Locating a target lattice parameter c for BeSe (NiAs type) by varying the pressure

The question is at which pressure the lattice parameter c of BeSe (NiAs type) reaches 5.49 Å, to within 0.01 Å. Calculations with tblite at the GFN1-xTB level are used to answer it. Calculations are, however, available only at 0, 2, 4, 6 and 8 GPa, so the answer must be drawn from these settings alone.

The calculation at 0 GPa returns 5.61 Å.

It is known that pressure usually shortens the lattice parameters. As the result obtained so far is too high, the search moves accordingly to 4 GPa, where the value is 5.54 Å.

Drawing a straight line through the two most recent results, one expects the target at roughly 6.9 GPa. At 6 GPa, the nearest available setting, the value is 5.52 Å.

On a linear estimate, the target should be met at approximately 9.0 GPa. The closest setting on offer is 8 GPa, and there the result is 5.49 Å.

This falls within the tolerance, and the search concludes after four runs.

A complete record of the runs, in the order made, is given in the table below.

| pressure (GPa) | c (Å) |
|---|---|
| 0 | 5.61 |
| 4 | 5.54 |
| 6 | 5.52 |
| 8 | 5.49 |